For MgZnCd2O4 (Amm2), the share of O replaced by S is sought at which its volume per atom comes to 25.168 Å³, within 0.500 Å³, by means of PBE calculations performed with the unnamed code. Calculations are available only at 0, 25, 50, 75 and 100 %, so the answer can be given only in terms of these settings.

A first calculation at 25 % gives a value of 17.082 Å³. This value is below the target, and to find out which way to proceed a second run is made at 50 %, which gives 19.585 Å³. The last step went in the right direction but not far enough, so the next run is made further on, at 100 %, giving 24.907 Å³. With this value inside the tolerance, the search is complete, having taken three runs in total.